**Tuning the minimum direct gap of InS (single layer) by strain along the line at right angles to a shortest lattice vector under uniaxial stress**

Goal: the strain along the line at right angles to a shortest lattice vector under uniaxial stress at which the minimum direct gap of InS (single layer) reaches 1.77 eV, within 0.01 eV. Calculations use PBEsol in Quantum ESPRESSO 7.5. Geometry relaxation was done separately, using PBE. The available settings are -1.5, -0.75, 0, +0.75 and +1.5 %. No others can be run.

At 0 %, the first calculation gives 1.69 eV. Below target. With one point the trend is unknown, so -0.75 % is tried next. Result: 1.73 eV. The last two points on a straight line give about -1.50 % for the target. The run goes to -1.5 %, the nearest option, and gives 1.77 eV. The value is within the tolerance. The target was 1.77 eV. Runs made: three runs.

Below is the full list of runs, kept in the order they were made.

```
strain (%)  minimum direct gap (eV)
0                              1.69
-0.75                          1.73
-1.5                           1.77
```